Target: maximum zone-centre phonon frequency without LO shift of 283.11 cm⁻¹ (tolerance 20.00 cm⁻¹). Candidates: 12 crystals of four elements. Method: PBE, VASP, one candidate per run. The table lists the bulk modulus of every candidate, taken from earlier calculations.

```
candidate,structure,bulk modulus (GPa)
TaCd2BiO6,R-3,140.6
CdHg3Te3S,Pmm2,36.9
CaCdSeS,Pmm2,41.4
CdHg2Te2Se,P3m1,37.4
YSc2GaN4,P4/mmm,173.5
GaIn4Sb3As2,R3m,41.0
Rb3K3Cu2O2,P-4m2,15.4
Ga2InSbP2,P3m1,56.7
ScAlGaN3,P3m1,214.8
Li2NbAsO6,R3,84.9
CaLiAlP2,Pmmm,40.2
Ga2In3Sb2As3,R3m,45.7
```

For crystals of four elements, earlier results indicate that the maximum zone-centre phonon frequency without LO shift is mostly higher where the bulk modulus is higher. Candidates are selected accordingly. YSc2GaN4 is calculated first. Result: 716.48 cm⁻¹. The value is too high. Ga2InSbP2, whose bulk modulus is lower at 56.7 GPa, is calculated next and gives 338.31 cm⁻¹. Linear estimate from the last two results: bulk modulus ≈ 39.7 GPa. Nearest remaining candidate: CaLiAlP2 (40.2 GPa), result 427.21 cm⁻¹. For CaLiAlP2, the deviation from the target increased despite the trend in bulk modulus. The rule of thumb does not hold in every case. Since the value is above the target, Rb3K3Cu2O2 is chosen for its lower bulk modulus (15.4 GPa). Result: 267.11 cm⁻¹. The crystal sought has been found, after four runs.